Search for a target Young's modulus among crystals that contain tantalum

I go through 10 crystals that contain tantalum one by one, calculating the Young's modulus with PET-OMat-S in UPET, until one is within 10.0 GPa of 124.2 GPa. From earlier calculations I already have the volume per atom of each candidate:

```
candidate           volume per atom (Å³)
TaV2W3 (Cmmm)                       15.6
TaNbGa6 (Cmmm)                      16.1
ScTaC2 (R-3m)                       11.8
TaMn6PtN2 (P4/mmm)                  11.4
Ta2VMo3 (P4/mmm)                    16.1
BaSrTa2O6 (P4/mmm)                  13.7
Ta2AlC3 (Cmcm)                      10.8
Ta4Nb4P3C5 (Cm)                     13.5
Ta3NbSe8 (C2/m)                     22.8
Ta5SiB2 (I4/mcm)                    14.1
```

For crystals that contain tantalum, earlier results suggest that the Young's modulus is mostly lower where the volume per atom is larger. I pick candidates on that basis.

I begin with BaSrTa2O6 and get 195.6 GPa.

The result is too high. Next is TaNbGa6, with a volume per atom of 16.1 Å³, which is larger. It gives 194.2 GPa.

Too high, so next a crystal with a larger volume per atom: Ta3NbSe8, at 22.8 Å³. It gives 124.6 GPa.

This is the crystal sought. Search finished after three runs.